To find the biaxial strain in the (010) plane that gives Al2Ga4SbP5 (Cm) a minimum direct gap of 0.715 eV (within 0.010 eV), I ran VASP 6.6.1 with PBEsol at several settings. Keep in mind that the settings are limited to -1.6, -0.8, 0, +0.8 and +1.6 %.

The first run, at 0 %, gave 0.602 eV. The value was too low. With one point I didn't know the direction, so I tried +0.8 %. That gave 0.521 eV. A straight line through the two latest results hits the target near -1.12 %. The nearest setting is -0.8 %, and there the result was 0.664 eV. From the last two runs, a linear estimate gives roughly -1.37 %. So I ran -1.6 %, the nearest setting. That gave 0.711 eV. This lies within the tolerance of the target. The search took four runs.